Using PBE in VASP 6.6.1, we look for the pressure that brings the lattice parameter a of GaMo3 (Pm-3n) to 4.9457 Å, within 0.0020 Å. Runs are available at 0, 1.5, 3 and 4.5 GPa and at no other setting, so the answer must be one of these.

We start with 0 GPa and obtain 4.9671 Å. The last value is too high, and pressure usually shortens the lattice parameters. So we step to 3 GPa, where the calculation returns 4.9460 Å. This is within the tolerance, so the search stops here.